# Screening crystals that contain indium for a chosen value of the bulk modulus

Which of 13 crystals that contain indium has a bulk modulus of 167.74 GPa, within 6.00 GPa, is settled here by calculating the candidates one after another with PET-OMat-S in UPET. Earlier calculations give the mean nearest-neighbour distance of each candidate, as listed below.

| candidate | structure | mean nearest-neighbour distance (Å) |
|---|---|---|
| Sc6GaInN8 | Immm | 2.233 |
| Ga3In4As7 | R3m | 2.566 |
| YSc3In2N6 | C2/m | 2.287 |
| Y3Sc2InN6 | Cm | 2.327 |
| In2NiAu | P2/m | 2.699 |
| In2Pt10AsP | Pmmm | 2.580 |
| AlIn4Sb4As | P1 | 2.698 |
| MgAlInO4 | R3m | 1.961 |
| AlIn3N4 | Pm | 2.039 |
| AlInBSb3 | Cc | 2.471 |
| In2Co3Pd3Bi2 | Pmm2 | 2.560 |
| Nb2InCoS2 | Pm | 2.359 |
| AlIn2BiAs2 | Cm | 2.614 |

The choice of the next candidate draws on earlier results for crystals that contain indium: there, a larger mean nearest-neighbour distance mostly accompanies a lower bulk modulus.

Starting with Nb2InCoS2, the calculation gives 134.07 GPa.

Since the value is too low, a crystal with a smaller mean nearest-neighbour distance is chosen next. This is Sc6GaInN8, with 2.233 Å, and it gives 190.58 GPa.

According to a linear estimate from the last two results, the target lies at a mean nearest-neighbour distance of about 2.284 Å. Among those left, YSc3In2N6 is nearest (2.287 Å) and gives 170.72 GPa.

Here the tolerance is met, and this crystal is the one that was looked for.